Choosing one of the crystals that contain nitrogen by its estimated Vickers hardness

The question here was which of the 11 crystals that contain nitrogen reaches an estimated Vickers hardness of 4.44 GPa to within 0.40 GPa. I used SevenNet-l3i5 in SevenNet and calculated the candidates one after the other. The table below lists the bulk modulus of each candidate, taken from earlier calculations.

| candidate | structure | bulk modulus (GPa) |
|---|---|---|
| Ga7As5N2 | R3m | 66.2 |
| SiGeSnN4 | P2_1/m | 160.8 |
| Ga6PN5 | Cm | 136.9 |
| B4P3N | P-43m | 157.9 |
| In4AsP2N | R3m | 60.7 |
| Al2Ga4P3N3 | P3m1 | 95.9 |
| AlGa3PN3 | Pm | 119.2 |
| GaIn5N6 | R3 | 132.2 |
| AlBN2 | R3m | 252.1 |
| SiGeSnN4 | I2_12_12_1 | 176.5 |
| Ga3In2N5 | C2 | 152.3 |

Earlier results for crystals that contain nitrogen show that those with a higher bulk modulus mostly have a higher estimated Vickers hardness. I used this to guide my choice.

For AlBN2, the first candidate, I got an estimated Vickers hardness of 14.95 GPa.

The value was too high. I therefore picked GaIn5N6, with a lower bulk modulus of 132.2 GPa, and got 8.35 GPa.

A linear estimate from the last two results pointed to a bulk modulus of about 61.2 GPa. I picked In4AsP2N, with 60.7 GPa, as the closest remaining crystal and obtained 4.16 GPa.

I took this crystal as the answer, having made three runs.